At which pressure does ScInN2 (P4/mmm) reach a mean nearest-neighbour distance of 2.258 Å, within 0.001 Å? We answer this with PBEsol calculations in GPAW. Any run has to use one of 0, 1.5, 3 and 4.5 GPa.

First, at 0 GPa: 2.274 Å. So far the result is too high. Given that pressure usually brings the atoms closer together, 3 GPa is the natural next step, and it gives 2.263 Å. Next, a linear estimate: about 4.4 GPa. The nearest available setting is 4.5 GPa, and it gives 2.258 Å. That is close enough to the target of 2.258 Å, and the search stops here.